The task is to find which of 9 crystals that contain phosphorus has a formation energy of −0.88 eV/atom, within 0.03 eV/atom. The formation energy is calculated for one candidate at a time with LDA in VASP 6.6.1. Earlier calculations give the volume per atom of each candidate, listed below.

```
candidate   structure  volume per atom (Å³)
GaIn2P3          P3m1                  23.1
Zr4Sb5P3           Pm                  20.8
Ga5AsP4           R3m                  20.1
NaNi2Au2P4      P-3m1                  16.7
Al2Ga2PN3        Pmm2                  12.6
AlGaSbP            Pm                  23.7
Mg3Pd3P4        P-43m                  18.2
Al6AsP2N3        P31m                  15.0
Al5InPN5         P3m1                  12.3
```

Among crystals that contain phosphorus, a larger volume per atom mostly goes with a higher formation energy, according to earlier results. This guides the choice of candidates.

For NaNi2Au2P4, the first candidate, the result is −0.10 eV/atom. The result is too high, so the next candidate has a smaller volume per atom: Al2Ga2PN3, with 12.6 Å³. It gives −0.89 eV/atom. The result is close enough to the target, and the search stops at this crystal.